Control of the minimum optical phonon frequency of ZrNCl (R-3m) by pressure

This search seeks the pressure at which the minimum optical phonon frequency of ZrNCl (R-3m) equals 127.12 cm⁻¹ within 0.70 cm⁻¹, computed with PBE+D3(BJ) in VASP. Calculations are available only at 0, 1.5, 3, 4.5 and 6 GPa.

The first run, at 0 GPa, gives 123.37 cm⁻¹.

The opening run at an extreme setting came out too low, which leaves settings on one side only. At 1.5 GPa, the value is 127.49 cm⁻¹. This is within tolerance of the target, and no further runs are needed.